## Searching among crystals of space group Pm-3m that contain fluorine for a given bulk modulus

Here we search 12 crystals of space group Pm-3m that contain fluorine for a bulk modulus of 12.87 GPa, allowing 0.80 GPa either way. Every calculation is a PBEsol run in VASP, made for one candidate before moving on. We begin with the formation energy of each candidate, known from previous calculations and set out below.

```json
[
  {"candidate": "Cs3NaF4", "formation energy (eV/atom)": -2.5559},
  {"candidate": "CsRb3F4", "formation energy (eV/atom)": -2.6652},
  {"candidate": "Na4Br3F", "formation energy (eV/atom)": -1.8111},
  {"candidate": "Na4BrF3", "formation energy (eV/atom)": -2.2549},
  {"candidate": "CsNa3F4", "formation energy (eV/atom)": -2.4662},
  {"candidate": "K4H3F", "formation energy (eV/atom)": -0.8389},
  {"candidate": "K4Br3F", "formation energy (eV/atom)": -1.9708},
  {"candidate": "SrCd3F8", "formation energy (eV/atom)": -2.6040},
  {"candidate": "Cs4H3F", "formation energy (eV/atom)": -0.8136},
  {"candidate": "CsK3F4", "formation energy (eV/atom)": -2.6669},
  {"candidate": "Cs3KF4", "formation energy (eV/atom)": -2.6545},
  {"candidate": "CsLi3F4", "formation energy (eV/atom)": -2.3120}
]
```

We are guided by earlier results for crystals of space group Pm-3m that contain fluorine: within this group, a higher formation energy mostly goes with a lower bulk modulus. The search opens with K4H3F, which gives 18.56 GPa. Too high, so a higher formation energy is wanted. We take Cs4H3F (-0.8136 eV/atom), which yields 13.33 GPa. So this is the crystal we were seeking, and no further candidates need be examined.